From a set of 15 crystals of space group P3m1, a crystal with a transverse speed of sound of 3.258 km/s, within 0.070 km/s, is to be found by successive SevenNet-0 calculations with SevenNet. The mean nearest-neighbour distance of each candidate, as known from earlier calculations, is listed in the following table.

| candidate | mean nearest-neighbour distance (Å) |
|---|---|
| Zn3BeS4 | 2.268 |
| AlGa2SbP2 | 2.411 |
| Cd3HgSeS3 | 2.597 |
| CaCdH2Cl2O2 | 1.770 |
| InBPN | 1.814 |
| Ti2Si3C5 | 1.928 |
| Ti2CuAg | 2.722 |
| MgZnSe2 | 2.515 |
| MgHgTeSe | 2.676 |
| Al6NiCuPt2 | 2.481 |
| CdSn2Te2Se | 3.043 |
| Mg2HgTe2Se | 2.757 |
| Al4SbAs2P | 2.465 |
| Fe2NiPt | 2.486 |
| In2BAs3 | 2.409 |

Earlier results for crystals of space group P3m1 show that a larger mean nearest-neighbour distance mostly goes with a lower transverse speed of sound, and this trend is used to guide the choice of candidates.

The search begins with Mg2HgTe2Se, for which a transverse speed of sound of 1.550 km/s is calculated. Since this result is too low, a crystal with a smaller mean nearest-neighbour distance is selected next: Ti2Si3C5, with 1.928 Å, which gives 4.145 km/s. Taking a straight line through the preceding two results, a mean nearest-neighbour distance near 2.211 Å is predicted. Among the remaining crystals, Zn3BeS4 (2.268 Å) is nearest and yields 2.955 km/s. The wanted crystal could not be located among the candidates examined. It is inferred from the results and the governing rule that its mean nearest-neighbour distance lies between 1.928 Å and 2.268 Å, a range in which no untried candidate is found. Across the three runs performed, the closest value, 2.955 km/s, was computed for Zn3BeS4.